## Finding the share of Ge replaced by Sn that gives GeSeS (P3m1) a chosen density

For GeSeS (P3m1), the task is to find the share of Ge replaced by Sn at which the density equals 4.93 g/cm³ to within 0.02 g/cm³. The runs below are PET-MAD-S 1.6+D3(BJ) calculations done in UPET. The set of allowed settings is limited to 0, 33.3, 66.7 and 100 %.

The search begins with a run at 66.7 %, which gives 5.06 g/cm³. The value is above the target. With only one run, the direction is not yet known, so we try 0 % next, which gives 4.80 g/cm³. A straight line through the last two runs reaches the target at about 33 %. The nearest available setting is 33.3 %, which gives 4.94 g/cm³. That is close enough to 4.93 g/cm³, and no further runs are needed.